My aim was to find a crystal among 10 crystals that contain carbon with a minimum direct gap of 2.065 eV, allowing a deviation of 0.100 eV. Each candidate was calculated separately with HSE03 in VASP 6.6.1. For the geometry of each crystal I used structures relaxed earlier with PBE.

The candidates and their known mean atomic mass are given in the following table.

| candidate | structure | mean atomic mass (u) |
|---|---|---|
| Ti2Si3C5 | P3m1 | 24.00 |
| TiSi2C3 | P6_3mc | 23.34 |
| HfSi2C3 | P6_3mc | 45.12 |
| HfC | P6_3mc | 95.25 |
| TiSiC2 | P3m1 | 24.99 |
| Na4SiCO6 | C2 | 19.00 |
| Ag4SiCO6 | C2 | 47.30 |
| SiC | zinc blende | 20.05 |
| SiC7 | P-43m | 14.02 |
| Li4SiCO6 | C2 | 13.65 |

My choice was guided by a trend in earlier results for crystals that contain carbon: those with a higher mean atomic mass mostly have a smaller minimum direct gap.

I started with HfC, which gave 1.241 eV. Since the result was below the target, I moved to a lower mean atomic mass and tried Ag4SiCO6 (47.30 u), which gave 2.055 eV. This crystal is the one I was looking for, so the search ended there.